Using PBE in VASP 6.6.1, candidates from 8 films that contain manganese are calculated in turn to find a surface energy of 0.702 J/m², within 0.040 J/m².

Earlier calculations give the mean nearest-neighbour distance of every candidate:

```
candidate	crystal structure	film	mean nearest-neighbour distance (Å)
CaMnBi2(100)	P4/nmm	9.1 Å	2.90
MnTe2(001)	Pa-3	9.6 Å	2.70
MnBi(10-10)	NiAs type	11.2 Å	2.82
MnPtSb(110)	half-Heusler	8.8 Å	2.62
MnFe2Co2(001)	C2/m	9.1 Å	2.40
MnCuSe2(11-20)	R-3m	5.6 Å	2.51
MnSb(10-10)	NiAs type	3.5 Å	2.68
MnCo2Au(110)	Pmm2	8.6 Å	2.46
```

The choice follows earlier results for films that contain manganese: those with a larger mean nearest-neighbour distance mostly have a lower surface energy.

MnBi(10-10) is calculated first and gives 0.650 J/m².

To raise the result, the next crystal has a smaller mean nearest-neighbour distance: MnTe2(001), at 2.70 Å. Its calculation gives 0.321 J/m².

For MnTe2(001) the value moved away from the target, against the rule of thumb. The mean nearest-neighbour distance alone does not decide, and the search continues. Since the value is too low, MnPtSb(110) is tried next for its smaller mean nearest-neighbour distance of 2.62 Å. It gives 0.994 J/m².

A straight line through the last two results puts the target at a mean nearest-neighbour distance of about 2.65 Å. Of those left, MnSb(10-10) comes nearest (2.68 Å) and gives 0.723 J/m².

Close enough to 0.702 J/m², so this crystal is the one looked for.